## Target maximum zone-centre phonon frequency without LO shift in crystals that contain silver

The search looks among 9 crystals that contain silver for one with a maximum zone-centre phonon frequency without LO shift of 129 cm⁻¹ ± 30 cm⁻¹. Candidates are calculated one by one with PBEsol in VASP. The following table gives the known mean atomic mass of every candidate.

```
candidate          mean atomic mass (u)
ZnAg (Fd-3m)                       86.6
AgIO4 (I4_1/a)                     49.8
MgAgHBr2 (Pmmm)                    58.6
Sc2CuAgO4 (P-6m2)                  40.7
Ag2HgGe (F-43m)                   122.2
CsAgF2 (P4/mmm)                    69.7
AgSn3 (I4/mmm)                    116.0
NaAgO2 (C2/m)                      40.7
NaTa2AgO6 (R3)                     58.9
```

Within crystals that contain silver, earlier results link a higher mean atomic mass to a lower maximum zone-centre phonon frequency without LO shift in most cases. Candidates are chosen with this in mind.

1. First, AgIO4 is calculated. Its maximum zone-centre phonon frequency without LO shift is 722 cm⁻¹.
2. Too high. Next is ZnAg, whose mean atomic mass is higher at 86.6 u. Result: 166 cm⁻¹.
3. That is too high, so a crystal with a higher mean atomic mass comes next: AgSn3, with a mean atomic mass of 116.0 u. It gives 125 cm⁻¹.

This is the crystal the search was looking for.